We look among 15 films that contain selenium for one with an ionisation energy of 4.5 eV, within 0.1 eV. Each candidate is calculated separately with LAK in VASP. We did not relax the structures again, since they had already been relaxed with r2SCAN.

From earlier calculations we have the following values of band gap for the candidates.

```
candidate          crystal structure    film  band gap (eV)
Ga2SeS(100)                   Pmn2_1   9.3 Å            1.5
Pb3TeSe2(001)                   Immm  19.8 Å            0.7
Mg3Se2S(10-10)                 P-3m1  13.1 Å            1.2
Ge2SnTe2Se(11-20)               P3m1   4.2 Å            1.1
Cd2SeS(100)                   Pmn2_1   8.4 Å            2.1
CdHgSeS(11-20)                  P3m1   8.5 Å            1.7
Be4CdSe2S3(11-20)                R3m   7.2 Å            3.2
Ge6TeSe5(010)                     Cm  11.9 Å            1.0
Na4SeS(101)                   P4/mmm  15.3 Å            2.9
ZnHgTeSe(11-20)                 P3m1   8.6 Å            1.5
MgCdSe2(11-20)                  R-3m   3.9 Å            1.7
Sn4PbTe4Se(100)               I4/mmm   8.8 Å            0.6
Pb3Se2S(11-20)                 P-3m1   8.5 Å            1.6
ZnHgSe2(11-20)                  P3m1   8.3 Å            1.7
NaInSe2(11-20)                  R-3m   7.9 Å            2.5
```

Previous results for films that contain selenium indicate that the ionisation energy is mostly higher when the band gap is larger. That helps us choose among the candidates.

The first calculation, for MgCdSe2(11-20), gives 5.7 eV.

The value exceeds the target, so Sn4PbTe4Se(100), with a smaller band gap of 0.6 eV, comes next and gives 4.4 eV.

The search ends here, since this is the crystal we wanted.